Selection of a crystal from crystals that contain calcium for a set elastic constant C33

The question addressed was which of 12 crystals that contain calcium would have an elastic constant C33 of 125.8 GPa with a tolerance of 5.0 GPa. Calculations with PET-OMat-S in UPET 0.3.1 were performed on one candidate at a time.

For each candidate, the volume per atom obtained in earlier calculations is listed in the table that follows.

```json
[
  {"candidate": "CaBe3O4 (I-42m)", "volume per atom (Å³)": 9.0},
  {"candidate": "CaHfCu10 (P6/mmm)", "volume per atom (Å³)": 14.4},
  {"candidate": "Ca3SeS2 (P-6m2)", "volume per atom (Å³)": 24.6},
  {"candidate": "CaMnCoP2 (I-4m2)", "volume per atom (Å³)": 14.8},
  {"candidate": "CaV2C2 (P4mm)", "volume per atom (Å³)": 16.1},
  {"candidate": "Ba2CaN2 (I4/mmm)", "volume per atom (Å³)": 26.8},
  {"candidate": "Ca3Ag3SbP2 (P-6)", "volume per atom (Å³)": 22.0},
  {"candidate": "Ca2PH (P3m1)", "volume per atom (Å³)": 24.7},
  {"candidate": "CaFeCoSb2 (I-4m2)", "volume per atom (Å³)": 20.3},
  {"candidate": "CaZn3SeS3 (P3m1)", "volume per atom (Å³)": 23.6},
  {"candidate": "Ca4As2O (I4/mmm)", "volume per atom (Å³)": 23.1},
  {"candidate": "Ca2TiCoO6 (P4/mmm)", "volume per atom (Å³)": 11.1}
]
```

For crystals that contain calcium, previous results indicated that the volume per atom and the elastic constant C33 mostly moved in opposite directions, those with a larger volume per atom having a lower elastic constant C33. This informed the selection.

The first candidate was CaMnCoP2, whose elastic constant C33 came out as 65.2 GPa.

As the value fell short of the target, the next candidate was CaBe3O4, whose volume per atom was smaller at 9.0 Å³. The result was 126.9 GPa.

This crystal satisfied the requirement of 125.8 GPa, and the search closed after two runs.